Screening crystals of space group I-4 for a target minimum direct gap

The task was to identify which of 11 crystals of space group I-4 has a minimum direct gap of 0.57 eV within 0.10 eV. The minimum direct gap was computed successively for individual candidates with r2SCAN in VASP.

The candidates and their previously known mean atomic mass are as follows.

\begin{tabular}{lr}
\hline
candidate & mean atomic mass (u) \\
\hline
AlInAg2Te4 & 108 \\
SiGe5N8 & 36 \\
SiSnPb2As4 & 108 \\
CdCu2GeSe4 & 79 \\
KLaZrTiO6 & 41 \\
BaCaZrHfO6 & 54 \\
Na2HgI4 & 108 \\
Hf2NbGaO8 & 54 \\
Ga2HgTe4 & 121 \\
Zn2SiSnSb4 & 96 \\
NaAuRe2O8 & 60 \\
\hline
\end{tabular}

For crystals of space group I-4, earlier results indicate that the minimum direct gap is mostly smaller where the mean atomic mass is higher. The search made use of this relation.

The search started with KLaZrTiO6, whose minimum direct gap comes out as 3.08 eV. As the result exceeds the target, we turned to a crystal with a higher mean atomic mass, namely Zn2SiSnSb4 (96 u), which yields 0.55 eV. The result lies within the tolerance, and this crystal is therefore the one sought.